Searching among crystals of three elements for a target volume per atom

Using PBE in VASP, we calculate the volume per atom of 17 crystals of three elements one by one until a value of 23.167 Å³, within 0.500 Å³, is found.

As a guide, the known values of the mean atomic mass are listed below for each candidate.

```
candidate          mean atomic mass (u)
FeNi2Hg3 (Fd-3m)                    129
Mg2GaTl (F-43m)                      81
Cd2SiO4 (I-42d)                      45
DyGaCo12 (Fm-3c)                     67
SrPd4Pt (Cmmm)                      118
Fe5CoSe6 (P-3m1)                     68
Co3NiSi8 (Pmmm)                      38
Ti3AlN (Pm-3m)                       37
Si4Ge3Sn (Pm-3m)                     56
TaV3O8 (C2/m)                        38
Li7AgO4 (R-3m)                       18
BaMgF4 (R-3m)                        40
Ge3Sn4Pb (P3m1)                     112
MgSnN2 (Ima2)                        43
CuPbP2 (I-42d)                       83
DyNi2Sb2 (P4/nmm)                   105
In2TeS (P4/mmm)                      97
```

For crystals of three elements, earlier results indicate that the volume per atom is mostly larger when the mean atomic mass is higher. The search makes use of this.

We start with Ge3Sn4Pb, which gives 32.398 Å³.

The value exceeds the target, so we turn to a lower mean atomic mass and calculate Si4Ge3Sn (56 u), which yields 19.250 Å³.

A straight line through the last two results puts the target at a mean atomic mass of about 73 u. Of the crystals left, Fe5CoSe6 comes nearest, with 68 u, and gives 15.819 Å³.

Against the expected trend, Fe5CoSe6 moves the result away from the target, which shows that the mean atomic mass is not all that counts. We continue the search. Since the result is too low, the next candidate should have a higher mean atomic mass. We choose In2TeS, with 97 u, and obtain 25.576 Å³.

From the last two results, a linear estimate suggests a mean atomic mass of about 90 u. We therefore calculate CuPbP2, whose mean atomic mass of 83 u is the closest left, and obtain 22.920 Å³.

This value agrees with the target of 23.167 Å³ within the tolerance, so this crystal is the one looked for.